Setting the volume per atom of Pb (fcc) through the share of Pb replaced by Cd

Search over share of Pb replaced by Cd for Pb (fcc), target volume per atom 29.0 Å³ within 0.5 Å³, using r2SCAN in GPAW. The settings are limited to 0, 25, 50, 75 and 100 %.

Run 1, at 100 %, gives 21.6 Å³. With the first run at an end of the range and its value too low, only one direction is left. Running 75 % gives 24.4 Å³. A straight line through the last two results points to about 34 %. 25 % is the nearest setting and gives 29.1 Å³. This lies within tolerance. No further runs are needed.